The question is at which biaxial strain in the (100) plane the band gap of ZnCdTeSe (Pmm2) reaches 1.71 eV, within 0.01 eV. Calculations with B3LYP in VASP 6.6.1 provide the answer. All calculations start from geometries that had been relaxed with PBE. Only the settings -2.4, -1.6, -0.8 and 0 % can be examined, as the runs are restricted to these values.

The search begins at 0 %, where the value is 1.62 eV.

With the first run placed at one end of the range of settings and its result too low, the remaining candidates all lay on one side, and the following run, at −1.6 %, gave 1.79 eV.

A straight line through the last two results reaches the target at about −0.85 %. The nearest available setting is −0.8 %, which gives 1.71 eV.

That result falls within the tolerance, which brought the search to an end.